**Finding the share of S replaced by Se that gives Sb2S3 (single layer) a chosen lattice parameter a**

At which share of S replaced by Se does the lattice parameter a of Sb2S3 (single layer) reach 4.00 Å, within 0.01 Å? Calculations with PBE+D3 in CP2K 2026.2 answer this. Calculations are available only at 0, 16.7, 50, 83.3 and 100 %.

The first run is made at 50 %. The result is 3.92 Å. This is too low. One run does not show which way to go. A second run is made at 16.7 %. It gives 3.86 Å. A linear estimate from the last two runs puts the target near 94 %. The closest setting is 100 %, which gives 4.00 Å. The result lies within the tolerance. No further runs were needed.